Identification of a crystal with a prescribed estimated Vickers hardness among crystals that contain gallium

Among 10 crystals that contain gallium, the one with an estimated Vickers hardness of 5.50 GPa, within 0.20 GPa, is sought. The estimated Vickers hardness is calculated for one candidate at a time with PBE+D3(BJ) in CP2K.

Earlier calculations provide the formation energy of every candidate, as summarised in the table below.

| candidate | formation energy (eV/atom) |
|---|---|
| AlGaIn2Sb4 (I-42m) | -0.06 |
| GaAlN2 (P-4m2) | -1.01 |
| Ga4As3P (P-43m) | -0.34 |
| Al3Ga3Sb3AsP2 (P31m) | -0.24 |
| GaP (zinc blende) | -0.45 |
| AlGaSbAs (Pm) | -0.21 |
| Al2GaSb2As (P3m1) | -0.15 |
| Ga2In2Sb3As (R3m) | -0.09 |
| AlGaIn2Sb4 (I-4) | -0.08 |
| GaInSbAs (R3m) | -0.06 |

For crystals that contain gallium, a higher formation energy has been found in earlier results to go mostly with a lower estimated Vickers hardness, and the selection was guided accordingly. For AlGaIn2Sb4 (I-42m), the first candidate, the estimated Vickers hardness is calculated to be 3.41 GPa. A crystal with a lower formation energy is required because the result lies below the target. AlGaSbAs, with a formation energy of -0.21 eV/atom, is calculated next and gives 5.30 GPa. This crystal is thus the one sought, and no further candidates were calculated. In total, two runs were made.